# Finding a wanted band gap among crystals of two elements

Among 8 crystals of two elements, you look for a band gap of 3.75 eV, with a tolerance of 0.20 eV. The calculations run one by one in the unnamed plane-wave code with HSE06. The crystal structures were relaxed with PBEsol before these calculations.

The table below lists the mean atomic mass of every candidate, which is already known.

```
candidate  structure  mean atomic mass (u)
SiO2          rutile                    20
MnB         I4_1/amd                    33
Si3Ge         P2_1/m                    39
Cu3Au           Pmm2                    97
MnAl          P4/mmm                    41
Cu2Se          Pn-3m                    69
TiO2          P2_1/c                    27
Cr3Te4          C2/m                    95
```

Earlier results for crystals of two elements show that a higher mean atomic mass mostly goes with a smaller band gap. We use this to choose the next candidate.

For SiO2, the first candidate, you obtain 7.50 eV. The value is too high. Next is Cu2Se, whose mean atomic mass of 69 u is higher, and the result is 2.98 eV. That is too low, so the next candidate has a lower mean atomic mass: MnAl, with 41 u. It gives 0.00 eV. With MnAl, the value moves the wrong way. The mean atomic mass does not tell the whole story, so you keep searching. Since the value falls short of the target, TiO2 comes next, with a lower mean atomic mass of 27 u. It gives 3.81 eV. That matches the target of 3.75 eV, and the search ends after four runs.